For CoSi (P2_13), we look for the biaxial strain in the (001) plane at which the maximum zone-centre phonon frequency without LO shift comes to 470 cm⁻¹, allowing a deviation of 3 cm⁻¹. Each run uses PET-OMat-S+D3(BJ) in UPET 0.3.1. Calculations are available only at the following settings: -4.5, -3, -1.5 and 0 %.

We begin at 0 % and obtain 452 cm⁻¹.

Here the first result is too low, and it came from an extreme setting. That leaves settings on one side only. Taking −1.5 % next, we obtain 472 cm⁻¹.

That value lies close enough to the target of 470 cm⁻¹, and the search stops after two runs.